At which biaxial strain in the (100) plane does the volume per atom of Ti2TaWSi4 (Pmm2) come to 15.332 Å³, within 0.010 Å³? Calculations with PET-OMat-S, carried out in UPET, are used to answer this. Runs are possible at -2, -1, 0, +1 and +2 %, and at no intermediate or other setting.

Starting at −1 %, the calculation gives 15.217 Å³.

It is known that stretching a crystal usually gives it more volume. As the value so far is too low, the next setting lies on the side this indicates, and the run at 0 % gives 15.263 Å³.

The direction was correct but the step was insufficient. At +1 %, further along, the result is 15.330 Å³.

This is within the tolerance, and the search ends here.